Searching crystals of space group P4/mmm that contain antimony for a target transverse speed of sound

We screened 13 crystals of space group P4/mmm that contain antimony for a transverse speed of sound of 1.9 km/s, within 0.1 km/s, by calculating one candidate at a time with MACE-MPA-0 in MACE.

For each candidate, the mean nearest-neighbour distance had been obtained in earlier calculations. These values are shown below.

| candidate | mean nearest-neighbour distance (Å) |
|---|---|
| NaSb | 3.2922 |
| SbBrO2 | 2.1488 |
| Ba2AlSbO6 | 2.1579 |
| Y2BiSb | 3.1410 |
| BaSrBi5Sb | 3.5719 |
| RbKSb2O6 | 2.1945 |
| GaInSb2 | 2.9802 |
| Ba2GaSbO6 | 2.1693 |
| ScPb2SbO6 | 2.1838 |
| K2TaSbO6 | 2.1752 |
| Na2NbSbO6 | 2.1516 |
| BaSrBiSb5 | 3.4939 |
| Li2BiSbS4 | 2.6710 |

Candidates were chosen according to earlier findings for crystals of space group P4/mmm that contain antimony, in which a larger mean nearest-neighbour distance mostly accompanied a lower transverse speed of sound. We began with Y2BiSb, which gave 2.2 km/s. The result exceeded the target, so a candidate with a larger mean nearest-neighbour distance was calculated next. For NaSb, with 3.2922 Å, the result was 1.9 km/s. This crystal was accordingly the one sought, and no further candidates were examined after two runs.